Search for a prescribed volume per atom among crystals of two elements

PBE calculations in VASP, one candidate at a time, are used to find which of 11 crystals of two elements reaches a volume per atom of 14.05 Å³ within 0.60 Å³.

Each candidate's mean atomic mass is available beforehand:

| candidate | mean atomic mass (u) |
|---|---|
| Al7Cu (Fm-3m) | 31.6 |
| RbW2 (P6/mmm) | 151.0 |
| NaH (Pmmn) | 12.0 |
| AgAu (R-3m) | 152.4 |
| Ta4Mo (P4/mmm) | 163.9 |
| BaBr (P4/mmm) | 108.6 |
| MgTe2 (P4/mmm) | 93.2 |
| RbGe2 (I4_1/amd) | 76.9 |
| BeSb (P4mm) | 65.4 |
| CdH2 (Cmmm) | 38.1 |
| Ti3Ge2 (P-3m1) | 57.8 |

Guided by earlier results, in which crystals of two elements with a higher mean atomic mass mostly show a larger volume per atom, the search proceeds accordingly.

The calculation begins with Al7Cu and yields 15.70 Å³.

This is too high, so a crystal with a lower mean atomic mass follows: NaH (12.0 u), giving 13.91 Å³.

After two runs, NaH gives 13.91 Å³ and meets the target.